The aim of this search is to identify, among 10 crystals that contain titanium, one whose effective electron mass equals 1.122 mₑ to within 0.070 mₑ. Each candidate was calculated individually with VASP 6.6.1 at the PBEsol level.

For reference, the values of band gap obtained in earlier calculations are summarised below for all candidates.

| candidate | structure | band gap (eV) |
|---|---|---|
| TiCdCu2S4 | I-42m | 0.7 |
| TiSnO4 | P312 | 3.3 |
| SrTiPb2O6 | P4mm | 0.7 |
| Cs4TiSnCl12 | P4/mmm | 2.3 |
| ZrTi3O8 | P1 | 2.5 |
| Ca3ZrTi2O9 | P4/mmm | 1.5 |
| KLaTiO4 | P4/nmm | 2.4 |
| KTi2BiO6 | P4/mmm | 1.8 |
| Rb2Ti2Ag2PN3 | Fmm2 | 0.4 |
| CaTiSb2S6 | R3 | 0.7 |

Earlier results for crystals that contain titanium show that those with a larger band gap mostly have a larger effective electron mass, and this trend was used to guide the choice of candidates.

The first calculation, for SrTiPb2O6, yields an effective electron mass of 0.299 mₑ. The result is under the target, so we moved to Ca3ZrTi2O9, a crystal with a larger band gap (1.5 eV). Its value is 0.603 mₑ. Being below the target, this result points to a larger band gap. KTi2BiO6, with 1.8 eV, was therefore calculated next and gives 0.682 mₑ. Since the result is too low, a candidate with a larger band gap was selected, namely Cs4TiSnCl12 (2.3 eV), which gives 3.256 mₑ. After four runs, the search was stopped without a match. On the basis of the results obtained and the rule used to guide the search, the crystal sought should have a band gap between 1.8 eV and 2.3 eV, but none of the untried candidates falls within this range. The closest value found was that of KTi2BiO6, at 0.682 mₑ.